Determination of the biaxial strain in the (010) plane at which MgZnO2 (Cm) attains a target in-plane stress

To locate the biaxial strain in the (010) plane giving an in-plane stress of 0.69 GPa (within 0.10 GPa) for MgZnO2 (Cm), a series of rigid-ion Morse calculations was run in LAMMPS 22 Jul 2025. The grid of settings comprised -1, -0.5, +0.5 and +1 % only.

The initial setting was +1 %, giving 1.45 GPa. The run so far had given a value that was too high. The next setting, +0.5 %, was taken on the side indicated because more stretching needs more tensile stress. It yielded 0.70 GPa. This was within the tolerance, and the search ended.